Which of 10 crystals of space group P4mm that contain palladium has an elastic constant C11 of 235.4 GPa, within 7.0 GPa? Candidates are calculated one by one, using PET-OMat-S in UPET 0.3.1. Previous calculations provide the formation energy for each candidate, as follows.

| candidate | formation energy (eV/atom) |
|---|---|
| CoNiPdPt | -0.0353 |
| Ba2Pd4As3P | -0.7571 |
| MnFe2Ni5Pd4 | -0.0863 |
| FeCo3Ni3Pd | 0.0018 |
| Ba2Pd4Si3P | -0.6725 |
| MnFe2Ni8Pd | -0.0887 |
| MnFe3Co2Pd2 | -0.0492 |
| NiPdSiGe | -0.3256 |
| MnAlNiPd | -0.4545 |
| MnFe4Ni3Pd2 | -0.0394 |

Earlier results for crystals of space group P4mm that contain palladium show that those with a higher formation energy mostly have a higher elastic constant C11. This guides the choice of candidates. First candidate: NiPdSiGe, giving an elastic constant C11 of 153.2 GPa. This is below the target, so a crystal with a higher formation energy was chosen next: FeCo3Ni3Pd, whose formation energy is 0.0018 eV/atom. It gives 240.3 GPa. FeCo3Ni3Pd meets the target with 240.3 GPa, after two runs.